Task: find which of 13 crystals of space group Cmc2_1 has a minimum direct gap of 2.4 eV, within 0.1 eV. Minimum direct gap calculated one candidate at a time with PBEsol in the unnamed plane-wave code.

Earlier calculations give the following formation energy for the candidates.

| candidate | formation energy (eV/atom) |
|---|---|
| LiGe2N3 | −0.43 |
| BaMgF4 | −3.72 |
| TaZn2N3 | −0.57 |
| K2S3 | −0.84 |
| ScTaO4 | −3.13 |
| YTaO4 | −3.26 |
| ZnPbF4 | −2.31 |
| Mg2ZnSe2S | −1.09 |
| NbBiO4 | −2.16 |
| TaVO4 | −2.46 |
| HfSiO4 | −3.05 |
| Ga2BP3 | −0.33 |
| Cu2SiS3 | −0.50 |

Guide for the search: in earlier results for crystals of space group Cmc2_1, minimum direct gap mostly falls as formation energy rises, a higher formation energy going with a smaller minimum direct gap.

NbBiO4 first. Result 2.8 eV.

Too high, so the search moves to a higher formation energy. Mg2ZnSe2S, with −1.09 eV/atom, gives 2.4 eV.

This crystal fits. No further candidates checked.